We want to find the thickness of a film with (10-10) faces at which InAs (wurtzite) has a minimum direct gap of 0.858 eV, within 0.050 eV. The runs are done with r2SCAN, using GPAW 26.7.0. The calculations are limited to a fixed set of settings, namely 3.7, 7.4, 11.2 and 14.9 Å, and no values in between are available.

A first run at 14.9 Å yields 0.711 eV. The first run used a setting at one end of the available range, and its value came out too low. Only settings on one side remain, so the next run uses 11.2 Å. It gives 0.871 eV. This result is within the tolerance, so the search is finished.